This study searches 12 crystals that contain manganese for a quasiparticle mass enhancement of 1.834 within 0.040. Each candidate is evaluated in turn with PBEsol+DMFT as implemented in w2dynamics. The geometries used here were obtained from earlier relaxations with PBEsol. The calculations assume a paramagnet at 600 K.

Previously computed values of the maximum instantaneous d-shell moment are collected for all candidates in the following table.

| candidate | max. instantaneous moment of a d shell (μB) |
|---|---|
| MnCrB2 (P2/c) | 2.010 |
| Mn3Si (P6_3/mmc) | 2.249 |
| MnGe2 (I4/mcm) | 2.194 |
| Mn5CoSi6 (Immm) | 2.169 |
| MnFeIr6 (P4/mmm) | 2.349 |
| MnCo (R-3m) | 2.220 |
| Mn3N (P-6m2) | 2.116 |
| MnCo (P4/mmm) | 2.257 |
| Mn3Si (Pm-3n) | 2.072 |
| MnFe (R-3m) | 2.131 |
| Mn4SiGe3 (R3) | 2.117 |
| LaMnPO (P4/nmm) | 2.360 |

Among crystals that contain manganese, previous calculations show that a larger maximum instantaneous d-shell moment generally accompanies a larger quasiparticle mass enhancement. The selection is informed by this correlation.

We begin with MnCo (P4/mmm), for which the quasiparticle mass enhancement is 2.099.

The result is above the target, so MnGe2, with a smaller maximum instantaneous d-shell moment of 2.194 μB, is calculated next and gives 2.425.

For MnGe2, the value departed from the target rather than approaching it, which shows that the maximum instantaneous d-shell moment is not the sole factor. Further candidates are considered. With the value too high, a smaller maximum instantaneous d-shell moment is sought, and MnCrB2 (2.010 μB) is selected. It returns 1.568.

A straight line through the last two results places the target at a maximum instantaneous d-shell moment of about 2.067 μB. Of the remaining candidates, Mn3Si (Pm-3n) (2.072 μB) comes closest and gives 1.833.

As this matches the target within the tolerance, the crystal sought has been found and the search terminates.